**Which biaxial strain in the (0001) plane gives WSeS (P-6m2) the effective hole mass we want**

What biaxial strain in the (0001) plane puts the effective hole mass of WSeS (P-6m2) at 0.763 mₑ? Within 0.006 mₑ is good enough. We try settings one by one with LDA in VASP. Structures first, then these numbers. The structures were relaxed with PBE+D3(BJ). Runs are possible at -1, 0, +1 and +2 %. That's the full list.

We start at 0 %. That gives 0.715 mₑ. We're below the target. Which way to move? One run can't say. So we try +2 %, and get 0.637 mₑ.

Put a straight line through those two points. The target sits at roughly -1.2 %. We run -1 %, the nearest setting, and get 0.763 mₑ. That is inside the tolerance. We end the search after three runs.